**Searching crystals of four elements for a given band gap**

The aim is to find, among 14 crystals of four elements, one with a band gap of 2.07 eV, within 0.10 eV. Candidates are calculated one by one with HSE06@PBE in GPAW. All geometries come from an earlier relaxation with PBEsol. The mean atomic mass of each candidate is already known:

```
candidate     structure  mean atomic mass (u)
LaZnAgAs2          P3m1                    92
SrPbSb4O12        P-31m                    54
Al3Ga5In2N10         Pm                    40
AlGaInN3           P2_1                    42
Zn2Al3InSe8          C2                    68
RbKPtCl6          F-43m                    59
Al3GaSb3As          R3m                    74
Al3InHg2Se8          C2                    88
ZrHfPb2O6          Pmm2                    78
Cd5PbSe4S2           Cm                    96
YAl6GaN8             Pm                    27
SrCaZnN2           Cmcm                    44
MgZnIr4O8         F-43m                    70
Sr6TeCN2         P4/mmm                    69
```

The choice is guided by earlier results for crystals of four elements: where the mean atomic mass is higher, the band gap is mostly smaller.

The search starts with RbKPtCl6, which gives 3.20 eV. That is too high, so the next candidate has a higher mean atomic mass: ZrHfPb2O6, at 78 u. It gives 3.25 eV. ZrHfPb2O6 breaks the rule of thumb by moving away from the target. The mean atomic mass is not the only factor. The search continues from here. Since the value is too high, Cd5PbSe4S2 is tried next for its higher mean atomic mass of 96 u. It gives 1.38 eV. The last two results, joined by a straight line, reach the target at a mean atomic mass of about 89 u. Of those left, Al3InHg2Se8 (88 u) is closest. It gives 2.14 eV. This meets the target: Al3InHg2Se8, with 2.14 eV. Total: four runs.